### Which of the single layers has the wanted in-plane Young's modulus

This search runs through 14 single layers, one calculation at a time, until one has an in-plane Young's modulus of 11.95 N/m, within 2.00 N/m. All calculations use SevenNet-l3i5 in SevenNet.

The table below gives the mean nearest-neighbour distance for each candidate, taken from earlier calculations.

```
candidate  mean nearest-neighbour distance (Å)
VSe2                                     2.497
SrIBr                                    3.171
Ta3NbS8                                  2.481
NbSe2                                    2.623
WSeS                                     2.467
Ga5InSe6                                 2.504
Ti3SnS8                                  2.458
CdI2                                     3.038
VCl3                                     2.386
MoTe2                                    2.738
GaIn5Se6                                 2.627
SiTe2                                    2.725
GeSb2S4                                  2.658
TaSe2                                    2.615
```

In earlier results for single layers, the mean nearest-neighbour distance and the in-plane Young's modulus have mostly moved in opposite directions, so that a larger mean nearest-neighbour distance meant a lower in-plane Young's modulus. The search follows this trend.

The first candidate is GeSb2S4, whose in-plane Young's modulus comes out at 52.19 N/m. This is too high, so the next candidate should have a larger mean nearest-neighbour distance: SrIBr, with 3.171 Å. It gives 12.79 N/m. The value now falls within the accepted range around the target, so this is the crystal the search was after.